Using PBE in GPAW 26.7.0, we look for the pressure that brings the volume per atom of AlN (wurtzite) to 10.47 Å³, within 0.02 Å³. Now, runs can be done at 0, 1.5, 3, 4.5 and 6 GPa, but not at any other setting.

First we try 6 GPa. That gives 10.40 Å³. What we have so far is too low. Physics helps here: pressure lowers the volume per atom. Following that, the next setting is 4.5 GPa, and it gives 10.47 Å³. So we have hit the target of 10.47 Å³ within the tolerance, and it took two runs in total.